Calculations with PW91 in Quantum ESPRESSO are used to find the pressure that brings the band gap of MgS (rock salt) to 3.076 eV, within 0.020 eV. Calculations can be done at 0, 5, 10 and 15 GPa and at no other setting.

Starting at 5 GPa, the result is 2.890 eV. The value is too low. Since a single run does not show the direction, a second one follows at 0 GPa and gives 2.764 eV. Since the last step moved away from the target, the next run is at 10 GPa, on the opposite side, and yields 2.990 eV. A linear estimate from the last two runs puts the target at about 13.8 GPa. The nearest available setting, 15 GPa, gives 3.071 eV. This agrees with 3.076 eV to within the tolerance, and the search is complete.